Finding the strain along [0001] under uniaxial stress that gives Al3AsP2 (P3m1) a chosen transverse strain

For Al3AsP2 (P3m1), the question is which strain along [0001] under uniaxial stress gives a transverse strain of 0.149 % within 0.020 %. It is answered with PET-OMAD-S+D3(BJ) calculations, run in UPET 0.3.1. Calculations can be run only at the settings -1, -0.5, +0.5 and +1 %, so the answer has to be taken from among these values.

The first run, at −0.5 %, gives 0.101 %.

It is known that a crystal that is stretched in one direction usually shrinks across it. As the value obtained so far is too low, the search moves to −1 %, and the result there is 0.213 %. Between −1 % and −0.5 %, two neighbouring settings, the result passes the target of 0.149 %, yet neither run lands within the tolerance. The best available setting is −0.5 %, which gives 0.101 %. Joining the two results with a straight line suggests about −0.71 %.